Goal: a density of 9.98 g/cm³, within 0.10 g/cm³, among 12 crystals that contain arsenic. Method PET-OMAD-S, program UPET, one crystal per run. Candidates with their known mean atomic mass:

```
candidate     structure  mean atomic mass (u)
Al2Ga2SbAs3        Pmm2                  67.5
AlGaIn2As4        P-42m                  78.3
BaCu2AsP           P4mm                  74.1
AlGa3InAs5          R3m                  72.6
Ga3In2Sb2As3       Imm2                  90.7
Ga4SbAs2P3           Cm                  64.3
Na4Au2SbAs         Amm2                  85.3
Sr2ScAsO6        P4/mmm                  39.1
BaPd2AsP           Cmm2                  91.2
Cd2As3P              C2                  80.1
TaSiAs           P4/nmm                  94.7
Al2GaIn2As5         R3m                  72.8
```

Guide for the search: in earlier results for crystals that contain arsenic, density mostly rises with mean atomic mass, a higher mean atomic mass going with a higher density.

The first candidate, Al2Ga2SbAs3, gives 4.63 g/cm³.

Below target, so higher mean atomic mass next: TaSiAs, mean atomic mass 94.7 u, gives 9.92 g/cm³.

This is the crystal sought. Search closed.